I wanted to know at which share of Al replaced by B the lattice parameter c of AlInSbP (P3m1) would come to 6.773 Å, within 0.020 Å. This was worked out with PBEsol calculations in VASP. For this question, the available settings were 0, 33.3, 66.7 and 100 %, and each run used one of these values.

At 0 %, the first calculation gave 6.966 Å. Since the first run had been at the end of the available settings and its value was too high, the remaining candidates all lay on one side. Running 33.3 % next gave 6.785 Å. This was within the tolerance of the target, so the search ended.